Search among films with (010) faces by minimum direct gap

Which of 14 films with (010) faces has a minimum direct gap of 4.41 eV, within 0.10 eV, is determined by calculating the minimum direct gap for one candidate at a time with r2SCAN in the unnamed plane-wave code. Earlier calculations give the mean nearest-neighbour distance of every candidate, as listed in the following table.

| candidate | crystal structure | film | mean nearest-neighbour distance (Å) |
|---|---|---|---|
| Al5As2P3(010) | Imm2 | 9.8 Å | 2.37 |
| AlGaO3(010) | Cc | 11.2 Å | 1.73 |
| Mg2ZnHgO4(010) | Amm2 | 15.9 Å | 1.97 |
| AlBN2(010) | Pmc2_1 | 10.1 Å | 1.66 |
| TiZnO3(010) | Pna2_1 | 5.1 Å | 1.85 |
| TaInO4(010) | P2/c | 11.6 Å | 1.95 |
| AlGa3P2N2(010) | Cm | 8.8 Å | 2.01 |
| Mg3Zn2O5(010) | Immm | 8.6 Å | 2.10 |
| Na2HfZnO4(010) | C2/m | 4.7 Å | 2.04 |
| Cd2SiO4(010) | Pbam | 14.6 Å | 1.92 |
| MgSc2GeO6(010) | P2_1/c | 8.0 Å | 1.91 |
| ZnCd2Hg2S5(010) | Cm | 6.1 Å | 2.41 |
| SiO2(010) | Pna2_1 | 7.1 Å | 1.57 |
| InCdAgSe3(010) | Cm | 4.3 Å | 2.55 |

For films with (010) faces, earlier results indicate that the minimum direct gap is mostly smaller where the mean nearest-neighbour distance is larger. Candidates are chosen accordingly.

1. For MgSc2GeO6(010), the first candidate, a minimum direct gap of 3.54 eV is obtained.
2. A smaller mean nearest-neighbour distance is sought because the last value is too low. The candidate AlBN2(010) (1.66 Å) is taken and gives 2.64 eV.
3. Contrary to the rule of thumb, the value for AlBN2(010) lies further from the target. The mean nearest-neighbour distance is therefore not the only factor, and the search goes on. As the last value lies below the target, SiO2(010), with a smaller mean nearest-neighbour distance of 1.57 Å, follows. It yields 4.36 eV.

The target of 4.41 eV is met, so this is the crystal that was looked for.